Calculations with PBE in GPAW serve to locate the strain along [010] under uniaxial stress at which ZrHfO4 (Pc) reaches a uniaxial stress of 5.8 GPa, within 0.6 GPa. The available settings were limited to -2, -1, +1 and +2 %.

At +1 %, the first run yields 2.9 GPa. The value so far is too low. Since more stretching needs more tensile stress, the next setting is +2 %, which gives 6.1 GPa. Here the target of 5.8 GPa is met within the tolerance, after two runs in total. Exactly 5.8 GPa would, by interpolation between the runs, correspond to about +1.91 %.